## Matching a wanted maximum zone-centre phonon frequency without LO shift across crystals of space group I4/mmm

The task: find one of 13 crystals of space group I4/mmm whose maximum zone-centre phonon frequency without LO shift is 205.97 cm⁻¹, within 20.00 cm⁻¹. We calculate candidates one by one with PET-OMAD-S in UPET.

The mean atomic mass of every candidate is already known. The table lists it.

| candidate | mean atomic mass (u) |
|---|---|
| CaNi2Ge2 | 61 |
| Sr2HfO4 | 60 |
| TaNi2 | 99 |
| TaAl2Ru | 84 |
| W3Si4 | 95 |
| ZrPd2Si2 | 72 |
| In2AgSn2 | 115 |
| NaLi2Ga2 | 35 |
| CaN2 | 23 |
| AlAg8 | 99 |
| BaCu2Se2 | 84 |
| Ca2Bi | 96 |
| YSc2GaN4 | 38 |

We draw on earlier results for crystals of space group I4/mmm. In these, a higher mean atomic mass mostly means a lower maximum zone-centre phonon frequency without LO shift. That steers the choice.

The first candidate is ZrPd2Si2. Its maximum zone-centre phonon frequency without LO shift comes out as 548.32 cm⁻¹. The result lies above the target. The next candidate needs a higher mean atomic mass. We take AlAg8 (99 u) and get 198.38 cm⁻¹. This crystal fits the target of 205.97 cm⁻¹. We end the search here.